# A target net spin moment per atom among crystals with the half-Heusler structure that contain silicon

Among 11 crystals with the half-Heusler structure that contain silicon, we look for one with a net spin moment per atom of 1.326 μB ± 0.040 μB. Candidates are calculated one by one with PBE in VASP.

Known densities of states near the Fermi level of the candidates, from earlier calculations:

| candidate | DOS within 0.2 eV of the Fermi level (states/eV per atom) |
|---|---|
| NiMoSi | 0.9 |
| MnAuSi | 0.2 |
| MnAgSi | 0.2 |
| MnHgSi | 0.5 |
| CoMoSi | 1.3 |
| HfVSi | 1.2 |
| TiVSi | 1.1 |
| PdMoSi | 0.7 |
| CoNiSi | 1.5 |
| MnPtSi | 0.4 |
| VPtSi | 0.8 |

The choice uses a trend from earlier results for crystals with the half-Heusler structure that contain silicon: where the density of states near the Fermi level is higher, the net spin moment per atom is mostly smaller.

The search starts with TiVSi, which gives 1.154 μB. Since the value is too low, the next candidate has a lower density of states near the Fermi level: NiMoSi, with 0.9 states/eV per atom. Result: 0.526 μB. NiMoSi moved the result away from the target, against the rule of thumb. So density of states near the Fermi level is not all that counts. The search continues. Since the value is too low, the next candidate has a lower density of states near the Fermi level: MnAuSi, with 0.2 states/eV per atom. Result: 1.333 μB. With this result the target 1.326 μB is met, and this crystal is the answer.